The target is a volume per atom of 10.98 Å³ for AlGa5N6 (P3m1), with a tolerance of 0.01 Å³. The setting to be varied is the biaxial strain in the (0001) plane. All runs use PBEsol in the unnamed plane-wave code. The choice of setting is limited. A run can be made at -1.5, -1, -0.5 and 0 % only.

We begin at 0 %. The result is 11.22 Å³. So far the result is too high. It is known that stretching a crystal usually gives it more volume. The search therefore moves to -1 %. The value there is 11.05 Å³. On a linear estimate, the target lies at about -1.41 %. The nearest setting we can use is -1.5 %. There the value is 10.97 Å³. This is within the tolerance. No further run is needed.